An elastic constant C33 to order: choosing from crystals that contain aluminium

My aim was a crystal with an elastic constant C33 of 207 GPa, within 10 GPa, chosen from 13 crystals that contain aluminium. I calculated each candidate's elastic constant C33 in turn with SevenNet-l3i5 in SevenNet. For each candidate, the formation energy is known from earlier calculations. Here are the values.

| candidate | structure | formation energy (eV/atom) |
|---|---|---|
| MnAlCoNi | P4mm | -0.35 |
| NaAlS2 | P3m1 | -0.99 |
| YSc2AlO6 | P-6m2 | -3.20 |
| YSc2AlN4 | I4/mmm | -1.57 |
| HfAl2PbO6 | P-3m1 | -2.54 |
| Hf5Al2C3 | R-3m | -0.79 |
| AlGaInP3 | P3m1 | -0.41 |
| Y2Sc2AlN5 | R3m | -1.59 |
| Zn2Al2O5 | P6_3/mmc | -2.24 |
| Nb5Al2C3 | R-3m | -0.56 |
| Y2ScAl2N5 | R3m | -1.30 |
| Al5Sb4As | R3m | -0.22 |
| AlCo2Ag2P | P3m1 | -0.14 |

In earlier results for crystals that contain aluminium, a higher formation energy is mostly paired with a lower elastic constant C33. I used that pattern to decide which candidate to try. The search opens with HfAl2PbO6, whose elastic constant C33 turns out to be 286 GPa. That is too high, so next comes a crystal with a higher formation energy: Y2Sc2AlN5, with -1.59 eV/atom. It gives 363 GPa. With Y2Sc2AlN5, the value went the wrong way despite the rule of thumb. Clearly the formation energy is not the whole story, and the search continues. Since the value is too high, I chose Al5Sb4As, with a formation energy of -0.22 eV/atom, which is higher. The result is 86 GPa. The linear estimate from the last two results is a formation energy of about -0.82 eV/atom. Hf5Al2C3, with -0.79 eV/atom, is nearest among those left and gives 208 GPa. With this, the search is over: this crystal is the one I was after.